**Finding a crystal with a target band gap among crystals that contain magnesium**

Goal: find, among 13 crystals that contain magnesium, one with a band gap of 5.0 eV (±0.1 eV). Each candidate is calculated in turn with PBE0@PBE in GPAW 26.7.0. All structures had been relaxed with r2SCAN before these runs.

The mean atomic mass is already known for each candidate:

| candidate | mean atomic mass (u) |
|---|---|
| Mg2GeSn2O8 (C2/m) | 37.4 |
| MgCdGeSnO6 (R3) | 42.4 |
| Mg5HgS6 (P3m1) | 42.9 |
| MgCd4HgSe6 (Cm) | 95.7 |
| MgZnSe2 (P3m1) | 61.9 |
| MgS (wurtzite) | 28.2 |
| MgSe (rock salt) | 51.6 |
| MgCd7O8 (Cm) | 58.7 |
| MgCd4HgSeS5 (Cm) | 76.2 |
| CaMgSe2 (P4/mmm) | 55.6 |
| MgSb2O6 (P4_2/mnm) | 40.4 |
| MgPbTeSe (P3m1) | 109.5 |
| Mg2ZnCdSeS3 (Cm) | 50.2 |

Among crystals that contain magnesium, those with a higher mean atomic mass have mostly had a smaller band gap in earlier results. That guides which candidate to try.

1. The first candidate is MgPbTeSe, with a band gap of 1.9 eV.
2. Fell short. Next, Mg2GeSn2O8, whose mean atomic mass is lower at 37.4 u, gives 4.3 eV.
3. Too low. A lower mean atomic mass should help, so the next candidate is MgS, with a mean atomic mass of 28.2 u. It gives 5.2 eV.

The search stops here with no candidate found. Both the data so far and the guiding rule point to a mean atomic mass between 28.2 u and 37.4 u. No untried crystal has one in that range. The closest after three runs was the value for MgS, 5.2 eV.